### Selection among crystals of space group R-3m that contain nickel by net spin moment per atom

This memo records a search among 11 crystals of space group R-3m that contain nickel for a net spin moment per atom of 1.1 μB within 0.1 μB, calculating one candidate at a time with WC in FLEUR. Structures: relaxed in advance with PBEsol, not with the method used for these values. For each candidate, density of states near the Fermi level is already available from earlier calculations:

| candidate | DOS within 0.2 eV of the Fermi level (states/eV per atom) |
|---|---|
| FeNi3 | 1.22 |
| CoNiMo2Si2 | 0.90 |
| CoNi3 | 1.21 |
| CoNiPt4Ru2 | 1.43 |
| CoNiW2Si2 | 0.50 |
| Fe2Co3Ni3 | 1.40 |
| MnFeCo3Ni3 | 1.20 |
| NiPtO2 | 0.48 |
| Ni3Au | 1.46 |
| LiNiO2 | 0.59 |
| CoNi | 1.07 |

Earlier results for crystals of space group R-3m that contain nickel show that a higher density of states near the Fermi level mostly goes with a larger net spin moment per atom. This guides the choice among crystals of space group R-3m that contain nickel.

Starting with Fe2Co3Ni3, the calculated net spin moment per atom is 1.5 μB. Since the value exceeds the target, CoNi is chosen next for its lower density of states near the Fermi level of 1.07 states/eV per atom. Result: 1.1 μB. The target of 1.1 μB is met by this crystal, and the search stops here.